BaSrCd4As4 (P-3m1): lattice parameter c against pressure

We search for the pressure that brings the lattice parameter c of BaSrCd4As4 (P-3m1) to 14.977 Å. The tolerance is 0.010 Å. All runs use PET-OMat-S+D3(BJ) in UPET. Runs are possible only at 0, 0.5, 1 and 2 GPa.

First run: at 1 GPa, the value is 14.876 Å. So far the result is too low. Since pressure usually shortens the lattice parameters, the next run uses 0.5 GPa. The result is 14.929 Å. A straight line through the two latest points suggests 0.05 GPa. Running at 0 GPa, as close as the settings allow, gives 14.982 Å. The tolerance is met, so the search ends. It took three runs in total.